Candidates for a target volume per atom among crystals of space group P4/mmm

Which of 14 crystals of space group P4/mmm has a volume per atom of 15.7 Å³ within 0.4 Å³? Candidates are calculated one at a time with PBEsol in the unnamed code. The candidates and their known mean atomic mass values are as follows.

```
candidate,mean atomic mass (u)
ZrTaC2,74.05
HfTi2NbN4,52.89
Nb2RuMo,95.71
InPd2Sn,111.59
RbKNb2O6,40.64
ZrHfO4,55.62
BaSc2HfO6,50.17
Ti2AlIr,78.73
PdMoSi2,64.64
GeSnS2,63.86
Cs2HgPBr6,97.68
ScZn2Ge,62.09
Ta2NbMo3,123.78
Al2NiRu,53.43
```

For crystals of space group P4/mmm, earlier results show that those with a higher mean atomic mass mostly have a larger volume per atom. The next candidate is chosen on this basis. Al2NiRu is calculated first. Its volume per atom is 12.5 Å³. The result is below the target, so the next candidate has a higher mean atomic mass: GeSnS2, at 63.86 u. It gives 21.5 Å³. By a linear estimate from the last two results, the target lies at a mean atomic mass near 57.14 u. ZrHfO4, at 55.62 u, is the closest remaining candidate and gives 10.8 Å³. A straight line through the last two results places the target at a mean atomic mass of about 59.39 u. Of the remaining candidates, ScZn2Ge is nearest, at 62.09 u, and gives 15.9 Å³. This is the crystal sought, and the search ends.